Which of the 14 crystals that contain tellurium reaches an electronic permittivity of 9.33, within 0.20? We answer this by calculating candidates one at a time with PBEsol in VASP 6.6.1. Previous calculations supply the band gap of each candidate. They are summarised in the following table.

| candidate | band gap (eV) |
|---|---|
| Th2TeN2 (I4/mmm) | 1.5 |
| KNaTe (P4/nmm) | 2.0 |
| MgZn2Te3 (Imm2) | 1.5 |
| Mg6TeSO12 (R-3) | 2.8 |
| Li2GaInTe4 (I-4) | 1.6 |
| Sr3PbTe4 (Pm-3m) | 1.3 |
| Rb6Te2Se (Immm) | 1.9 |
| Sr4TeS3 (Pm-3m) | 2.0 |
| MgTe (P6_3mc) | 2.4 |
| Mg3Te2Se (Imm2) | 2.1 |
| La2TeSO (I-4m2) | 1.6 |
| SrCa2Te3 (P-3m1) | 1.4 |
| ZnBeTe2 (P3m1) | 1.6 |
| Cs2TeBr6 (Fm-3m) | 1.9 |

Among crystals that contain tellurium, a larger band gap has mostly gone together with a lower electronic permittivity in earlier results. That trend helps decide which candidate to try next. For the first candidate, MgTe, the result is 5.58. The result is below the target, which points to a crystal with a smaller band gap. Next is Li2GaInTe4 (1.6 eV), giving 7.46. The target lies higher, so we went to a crystal with a smaller band gap: Sr3PbTe4, at 1.3 eV, which gives 9.21. This crystal meets the target within the tolerance, so no further candidates were needed after three runs.